**Finding a target refractive index among crystals that contain oxygen**

Among 11 crystals that contain oxygen, we look for a refractive index of 2.462, to within 0.040, running PBE in VASP 6.6.1 for one candidate after another. Each candidate's minimum direct gap, known from earlier calculations, is shown in the table.

```
candidate          minimum direct gap (eV)
LaTaGe2O8 (I-4m2)                    2.995
SrCeO3 (P3m1)                        1.906
Zr3TiO8 (I-42m)                      3.446
BaSrTi2O6 (Fm-3m)                    1.779
LiNO3 (R-3c)                         3.358
NaRhO2 (R-3m)                        1.334
Mg2GeO4 (P-3m1)                      3.334
Li2HIO (Pnma)                        4.380
ZrSiO4 (P-42_1m)                     2.734
ScBO3 (R-3c)                         4.135
LaNO4 (I4_1/amd)                     3.405
```

The choice is guided by earlier results for crystals that contain oxygen: where the minimum direct gap is larger, the refractive index is mostly lower.

1. The first candidate is LaTaGe2O8, and its refractive index comes out as 2.140.
2. Since the result falls short of the target, SrCeO3 follows, with a smaller minimum direct gap of 1.906 eV, and yields 2.391.
3. From the last two results, a straight line points to a minimum direct gap near 1.598 eV. Running BaSrTi2O6, at 1.779 eV, gives 2.562.

Outcome: no crystal found. The results and the guiding rule point to a minimum direct gap between 1.779 eV and 1.906 eV for the wanted crystal, with 2.462 as the aim, yet no untried candidate lies in that interval. Runs made: three runs. Closest result: 2.391, for SrCeO3.